We search 8 crystals that contain sulfur for a minimum direct gap of 1.0 eV, within 0.1 eV, using WC calculations in Elk, one candidate after another. Before these calculations, the structures had been relaxed with another method, r2SCAN.

Known in advance is the mean atomic mass of each candidate, as listed here:

<table>
<tr><th>candidate</th><th>mean atomic mass (u)</th></tr>
<tr><td>Sn2SeS3 (R-3m)</td><td>68.8</td></tr>
<tr><td>YCuS2 (P-4m2)</td><td>54.1</td></tr>
<tr><td>BeCdSeS (Pmm2)</td><td>58.1</td></tr>
<tr><td>Cd2Pb2TeSeS2 (Amm2)</td><td>113.7</td></tr>
<tr><td>CdS (wurtzite)</td><td>72.2</td></tr>
<tr><td>Be4SeS3 (P-43m)</td><td>26.4</td></tr>
<tr><td>Cd5HgSe3S3 (P3m1)</td><td>91.3</td></tr>
<tr><td>La2SO2 (P-3m1)</td><td>68.4</td></tr>
</table>

Among crystals that contain sulfur, earlier results show that a higher mean atomic mass mostly goes with a smaller minimum direct gap. We use this to choose the next candidate. Starting with YCuS2, the result is 1.6 eV. Since the result is too high, we pick a crystal with a higher mean atomic mass, namely La2SO2 (68.4 u), and get 3.1 eV. The result for La2SO2 moved away from the target, against the rule of thumb, so mean atomic mass is not all that counts. The search goes on. With the value above the target, Cd2Pb2TeSeS2 is chosen for its higher mean atomic mass of 113.7 u. It yields 0.9 eV. The search among the candidates therefore ends with this crystal, whose result lies within the tolerance.